Target: a mean nearest-neighbour distance of 2.3440 Å for Co2NiPt5Si8 (Cm), within 0.0006 Å. Setting: strain along [100] under uniaxial stress. Method: MACE-MPA-0 in MACE. For this, the options are -1, 0, +1 and +2 %, with nothing outside that list.

First up is 0 %, giving 2.3397 Å. The current value is too low. It is known that stretching a crystal usually moves its atoms apart, so +2 % is the sensible next setting. It gives 2.3457 Å. Drawing a straight line through the last two results puts the target near +1.4 %. We run the nearest available setting, +1 %, and get 2.3428 Å. The target of 2.3440 Å lies between what +1 % and +2 % give, and those two are neighbours, so no setting remains to try. Neither result is within tolerance. The best available is +1 % with 2.3428 Å, and linear interpolation suggests about +1.4 %.